Out of 10 point defects in crystals that contain mercury we seek one whose substitution energy is -0.8 eV to within 0.1 eV, computing the substitution energy for one candidate at a time with MACE-MPA-0 in MACE. The table below summarises the change in volume per atom for each candidate, taken from earlier calculations.

```
candidate   crystal structure                      defect  change in volume (%)
Zn2Cd2HgS5                R3m  Ag-doped, cell of 40 atoms                 0.977
Hg2SeS                   P3m1   I-doped, cell of 36 atoms                 2.143
Cd3HgSeS3                 R3m  Al-doped, cell of 32 atoms                -1.436
ZnHgTeS                   R3m  Li-doped, cell of 28 atoms                -1.541
Cr2HgS4                spinel  Ga-doped, cell of 28 atoms                -1.319
GaHg2PtPb2               R-3m  Al-doped, cell of 24 atoms                -0.856
Cu2HgSiS4              Pmn2_1  Ga-doped, cell of 32 atoms                -1.764
Zn5HgSeS5                P3m1  Cl-doped, cell of 48 atoms                 0.387
Cd5HgTe5S                P3m1  Sb-doped, cell of 36 atoms                 0.013
Cd2HgTeS2                P3m1   P-doped, cell of 24 atoms                -0.261
```

Among point defects in crystals that contain mercury, a larger change in volume per atom has mostly gone together with a higher substitution energy in earlier results. The search uses this as a guide.

Candidate 1 is Al-doped Cd3HgSeS3, giving -1.6 eV. The result lies below the target, which points to a larger change in volume per atom. The next candidate is Al-doped GaHg2PtPb2, with -0.856 %, and it gives 0.2 eV. A linear estimate from the last two results places the target near a change in volume per atom of -1.178 %. The closest remaining candidate is Ga-doped Cr2HgS4, with -1.319 %, which yields -0.8 eV. The deviation is within the tolerance. The crystal sought has therefore been found after three runs.